We search among 11 crystals of space group Cm for one with a minimum direct gap of 1.493 eV within 0.080 eV, computing one candidate at a time with PBEsol in Quantum ESPRESSO. We start from the mean atomic mass, which is known for all candidates:

```
candidate   mean atomic mass (u)
Zn3CdTe4                  102.37
YSc3Al2N6                  30.15
Bi4Te3S3                  131.49
Li3AuH4O4                  23.82
Sc3Al2GaN6                 28.55
Ga4N3F3                    37.79
TlGeI2Br                  122.14
MgZn2O3                    33.84
MgZnCd2S4                  55.34
Al5GaAs6                   54.51
Al4GaB3P8                  28.62
```

Among crystals of space group Cm, a higher mean atomic mass has mostly gone together with a smaller minimum direct gap in earlier results, and the search makes use of this.

1. We start with Li3AuH4O4. The calculation gives 2.822 eV.
2. To lower the result, we pick MgZnCd2S4, whose mean atomic mass is higher at 55.34 u. The calculation gives 1.599 eV.
3. This is too high, so we take a crystal with a higher mean atomic mass next: Zn3CdTe4, whose mean atomic mass is 102.37 u. It gives 0.973 eV.

The search ends here without a match. The results so far and the search rule place the wanted mean atomic mass between 55.34 u and 102.37 u, but none of the untried candidates falls in that range. The closest value comes from MgZnCd2S4, at 1.599 eV.